At what share of Sn replaced by Hf does the density of SnS2 (Fd-3m) come to 5.17 g/cm³, give or take 0.08 g/cm³? This search answers the question with r2SCAN calculations run in VASP. Runs are available at 0, 25, 50, 75 and 100 % and at no other settings.

A first calculation at 50 % returns 5.02 g/cm³. The result is too low, but a single run says nothing about which way to go. A second run at 0 % gives 4.28 g/cm³. The last step went the wrong way, so the next run is at 75 %, on the other side. It gives 5.42 g/cm³. No setting reaches the target of 5.17 g/cm³. It lies between the results for the neighbouring settings 50 % and 75 %, but neither is within the tolerance. The closest is 50 %, with 5.02 g/cm³. A straight line between the two results would reach the target at about 59 %.

For reference, the runs are listed below in the order in which they were made.

| share replaced (%) | density (g/cm³) |
|---|---|
| 50 | 5.02 |
| 0 | 4.28 |
| 75 | 5.42 |